**The mean nearest-neighbour distance of InAlN2 (I-42d) as a function of the biaxial strain in the (001) plane**

Using VASP 6.6.1 with PBEsol, we search for the biaxial strain in the (001) plane at which the mean nearest-neighbour distance of InAlN2 (I-42d) comes to 1.9781 Å within 0.0010 Å. Runs can be carried out at 0, +1.2, +2.4 and +3.6 % but not in between or beyond these settings.

The search begins at +1.2 %, with a result of 1.9704 Å. So far the value is too low. Since stretching a crystal usually moves its atoms apart, the next run moves to the side that this points to, with +3.6 %, and gives 1.9813 Å. From a linear estimate based on the last two runs, the target lies at about +2.9 %. Running at +2.4 %, the nearest available setting, yields 1.9759 Å. The search ends without a setting that meets the tolerance. The target of 1.9781 Å lies between the results for +2.4 % and +3.6 %, two neighbouring settings, but neither is close enough. The nearer of the two is +2.4 %, with 1.9759 Å, and a straight line between the two results reaches the target at about +2.9 %.